### Shear strain between [001] and [100] needed to reach a target mean nearest-neighbour distance in Ta5V3N8 (Fmm2)

We look for the shear strain between [001] and [100] at which the mean nearest-neighbour distance of Ta5V3N8 (Fmm2) equals 2.138 Å, allowing a tolerance of 0.001 Å. The answer comes from calculations with r2SCAN in VASP 6.6.1. The runs were limited to 0, +1.12, +2.25 and +3.38 %, and any answer has to be chosen from among these settings.

The search starts at 0 %, and the value there is 2.154 Å.

The search began at one boundary of the settings, where the value proved too high. Moving to the only side left, it tries +2.25 % and finds 2.138 Å.

Since this lies within the tolerance, the search is finished.